For SrLi4TeC (R3m), the pressure giving a maximum zone-centre phonon frequency without LO shift of 575 cm⁻¹, within 4 cm⁻¹, was sought. The runs used PET-OMat-S in UPET. Runs were available for 0, 3, 6 and 9 GPa, and only for these.

At 0 GPa, the starting point, the result was 496 cm⁻¹. With the first run at the end of the range and its value too low, only one direction was left to search. The run at 6 GPa followed and returned 554 cm⁻¹.

A linear estimate from the last two runs put the target at about 8.2 GPa. The run was made at 9 GPa, the closest setting available, and gave 573 cm⁻¹. The search ended here, since the result was within the tolerance.